The question is at which pressure the density of BaSnSO2 (P4/mmm) reaches 6.20 g/cm³, within 0.02 g/cm³. I answer it with PBEsol calculations in VASP. The available runs cover 0, 2, 4 and 8 GPa, with nothing in between.

Starting at 0 GPa, I get a value of 5.96 g/cm³.

At this point the result is too low, and pressure raises the density. That points to 2 GPa, and the run there gives 6.08 g/cm³.

Drawing a straight line through the last two results, I expect the target near 4.0 GPa. I run the nearest available setting, 4 GPa, and get 6.19 g/cm³.

It falls within the tolerance, which ends the search after three runs.